Task: among 12 films that contain strontium, find one with a surface energy of 0.869 J/m², within 0.020 J/m². Each candidate is calculated in turn with SevenNet-0 in SevenNet.

Earlier calculations give the mean nearest-neighbour distance of each candidate. The table lists them.

```
candidate       crystal structure    film  mean nearest-neighbour distance (Å)
SrAg2Si2(100)              I4/mmm   4.4 Å                                 2.59
Sr2HfTiO6(100)               I4/m  11.2 Å                                 2.06
SrCaTeS(11-20)                R3m   4.4 Å                                 2.80
Sr4Sb2O(100)               I4/mmm  12.5 Å                                 2.85
BaSrI2F2(010)              P2_1/m   4.6 Å                                 2.65
Sr2TiO4(100)               I4/mmm   7.7 Å                                 2.09
SrCd(110)               CsCl type   8.4 Å                                 3.44
SrSi2(001)                 P4_132   8.1 Å                                 2.66
SrNi2As2(101)              I4/mmm  11.6 Å                                 2.47
SrCaCdPt2(010)               Imm2   5.8 Å                                 2.76
SrPbF4(11-20)                R-3m   6.2 Å                                 2.47
SrCu2O3(100)                 Cmmm   5.9 Å                                 2.00
```

We choose by mean nearest-neighbour distance. For films that contain strontium, a larger mean nearest-neighbour distance has mostly gone with a lower surface energy. First candidate: Sr2HfTiO6(100). Result: 1.012 J/m². That is too high. So a crystal with a larger mean nearest-neighbour distance is next: SrNi2As2(101), with 2.47 Å. It gives 0.570 J/m². Linear estimate for the mean nearest-neighbour distance: about 2.19 Å. Nearest remaining candidate: Sr2TiO4(100), with 2.09 Å. Result: 0.882 J/m². This is the crystal we were looking for.